Among 9 point defects in crystals that contain tantalum, one with a change in volume per atom of -0.70 %, within 0.10 %, is sought. The change in volume per atom is calculated for one candidate after another with PBE+D3(BJ) in VASP. Values of the distance to the site's neighbours, obtained in earlier calculations, are given for each candidate in the following table.

| candidate | crystal structure | defect | mean distance to neighbours (Å) |
|---|---|---|---|
| TaTeS | P-6m2 | 12.5% N | 2.044 |
| TaAsCl | P-6m2 | S-doped, cell of 24 atoms | 2.436 |
| Ta2Se3S | P3m1 | I-doped, cell of 24 atoms | 2.835 |
| TaMoSe4 | P-6m2 | S-doped, cell of 24 atoms | 2.418 |
| TaMoTe2S2 | P-6m2 | Nb-doped, cell of 24 atoms | 2.800 |
| TaSe2 | CdI2 type | 25% Al, −3% biaxial strain in the (0001) plane | 2.513 |
| TaNbSe3S | P3m1 | Te-doped, cell of 36 atoms | 2.791 |
| TaW2MoS8 | P-6m2 | Te-doped, cell of 36 atoms | 2.780 |
| Ta2Mo2TeS7 | Cm | 7.14% As | 2.558 |

Earlier results for point defects in crystals that contain tantalum show that a larger distance to the site's neighbours mostly goes with a larger change in volume per atom. This is used to guide the choice.

For Te-doped TaNbSe3S, taken first, the change in volume per atom is found to be 0.90 %.

Too high a value is obtained, so the search moves to a smaller distance to the site's neighbours. For S-doped TaAsCl, with 2.436 Å, the result is -0.43 %.

From a linear estimate through the last two results, the target corresponds to a distance to the site's neighbours of about 2.364 Å. The closest remaining candidate is S-doped TaMoSe4, with 2.418 Å, which yields -0.71 %.

This crystal matches the target of -0.70 %, and the search is stopped.